Among 16 films with (010) faces that contain phosphorus, we look for one with an ionisation energy of 5.29 eV within 0.04 eV. The ionisation energy is calculated for one candidate at a time with PBEsol in Quantum ESPRESSO. We list the band gap of the candidates in the table below. The values are taken from earlier calculations.

| candidate | crystal structure | film | band gap (eV) |
|---|---|---|---|
| AlIn2Sb2P(010) | Cm | 8.8 Å | 0.96 |
| Bi4PClO4(010) | C2/m | 7.7 Å | 1.00 |
| Ga2In2As3P(010) | Cm | 4.1 Å | 1.62 |
| AlGa2As2P(010) | Imm2 | 17.8 Å | 0.80 |
| Al3AsP2(010) | Imm2 | 17.6 Å | 0.87 |
| AlIn2SbP2(010) | Imm2 | 4.2 Å | 0.90 |
| GaIn2As2P(010) | Cm | 8.3 Å | 1.12 |
| AlGaInP3(010) | Cm | 7.9 Å | 1.28 |
| Al2B3P5(010) | Cm | 6.8 Å | 0.70 |
| AlGa3As3P(010) | Cm | 7.9 Å | 0.99 |
| AlIn2P3(010) | Imm2 | 12.2 Å | 1.22 |
| Al3Ga2AsP4(010) | Cm | 3.9 Å | 1.95 |
| Ga2InSb2P(010) | Imm2 | 4.3 Å | 0.21 |
| Al2GaInP4(010) | Cm | 7.9 Å | 1.29 |
| In3SbP2(010) | Imm2 | 12.9 Å | 0.45 |
| Ga2In3As2P3(010) | Imm2 | 8.2 Å | 0.84 |

The choice of candidates is guided by earlier results for films with (010) faces that contain phosphorus. In these, the ionisation energy is mostly higher when the band gap is larger. The first candidate is AlIn2Sb2P(010), with an ionisation energy of 4.96 eV. This result is too low, so the next candidate should have a larger band gap. It is AlGaInP3(010), with a band gap of 1.28 eV, and gives 5.47 eV. A straight line through the last two results puts the target at a band gap of about 1.17 eV. Of the remaining candidates, GaIn2As2P(010) comes nearest, with 1.12 eV. It gives 5.05 eV. From a straight line through the last two results, the target lies at a band gap of about 1.21 eV. The next candidate is AlIn2P3(010), with 1.22 eV. Its result is 5.29 eV. The target is met by AlIn2P3(010), at 5.29 eV. In total, four runs were made.